## Tuning the lattice parameter a of CdTe (wurtzite) by share of Te replaced by Se

At which share of Te replaced by Se the lattice parameter a of CdTe (wurtzite) reaches 4.6661 Å, within 0.0100 Å, is determined below by a series of PBE calculations in GPAW. The available runs are restricted to the settings 0, 25, 62.5, 87.5 and 100 %.

The first run, at 25 %, gives 4.5878 Å. The result lies below the target. To establish the direction, a second calculation is carried out at 62.5 %, which yields 4.4819 Å.

Since the last step increased the distance to the target, the setting is changed to 0 %, on the opposite side. The result is 4.6592 Å. With this result the target of 4.6661 Å is met within the tolerance, and the search ends.